Calculations with PBE+D3(BJ), done in VASP, are used to find the pressure at which the lattice parameter a of WPF (P-6m2) comes to 2.8137 Å, within a tolerance of 0.0010 Å. For reference, the available settings are 0, 1, 2 and 3 GPa, and no others.

At 1 GPa, the first calculation yields 2.8069 Å.

The current value is too low. From physics, pressure usually shortens the lattice parameters, so the search steps to 0 GPa. This gives 2.8137 Å.

This lies within the tolerance, so the search ends after two runs.